Calculations with mBEEF in VASP 6.6.1 were used to find which of 12 crystals that contain zinc has a band gap of 1.93 eV, within 0.07 eV. We calculated one candidate at a time. All structures were first relaxed with HSE06, a method other than the one used here.

Each candidate is listed below with its known mean atomic mass.

```
candidate    structure  mean atomic mass (u)
ZnHgS2             R3m                    83
ZnTe            P6_422                    96
ZnSnAsP            P-4                    72
ZnSnAs2          I-42d                    83
ZnHg2PbSe4         R3m                   124
ZnSnP2           I-42d                    62
Zn2Cd2SeS3         R3m                    66
ZnSe               R3m                    72
ZnS             P6_3mc                    49
ZnHg2PbS4          R3m                   100
ZnHg2PbTe4         R3m                   148
ZnSnAsP     I2_12_12_1                    72
```

Earlier results for crystals that contain zinc show that those with a higher mean atomic mass mostly have a smaller band gap. This trend guides the choice of candidates.

For the first candidate, ZnHgS2, the band gap came out as 0.97 eV. With the result below the target, we turned to ZnS, whose mean atomic mass of 49 u is lower. It yielded 2.96 eV. Drawing a straight line through the last two results gives a mean atomic mass of about 67 u for the target. We chose Zn2Cd2SeS3, at 66 u, and obtained 1.90 eV. It is therefore the crystal that was looked for. The search required three runs.